# Search among crystals of space group P-6m2 for a target density

The aim is to find, among 12 crystals of space group P-6m2, one with a density of 7.84 g/cm³ ± 0.30 g/cm³. Candidates are calculated one by one with PET-OMat-S in UPET. The table below gives the known mean atomic mass for each candidate.

| candidate | mean atomic mass (u) |
|---|---|
| Al3Ag | 47.2 |
| Rb2HfCdS4 | 73.8 |
| IrRu5 | 116.3 |
| RbTl6Au4 | 190.9 |
| ZrWSi2 | 82.8 |
| TiAlW | 86.2 |
| Hf2NCl | 101.6 |
| AgAu2Bi | 177.7 |
| Nb2SeS | 74.2 |
| ZrTiMoC | 61.8 |
| Y2GaInO6 | 45.8 |
| Ti6AlSiC4 | 32.5 |

Among crystals of space group P-6m2, earlier results link a higher mean atomic mass to a higher density in most cases. We use this to choose. We start with Al3Ag, which gives 4.67 g/cm³. Too low. Next is TiAlW, whose mean atomic mass is higher at 86.2 u. The result is 8.91 g/cm³. A straight line through the last two results puts the target at a mean atomic mass of about 76.4 u. Of those left, Nb2SeS is nearest, with 74.2 u. It gives 7.32 g/cm³. The result falls short of the target. We move to ZrWSi2, with a higher mean atomic mass of 82.8 u, and get 7.86 g/cm³. That is within the tolerance, so this crystal is the one sought. The search took four runs.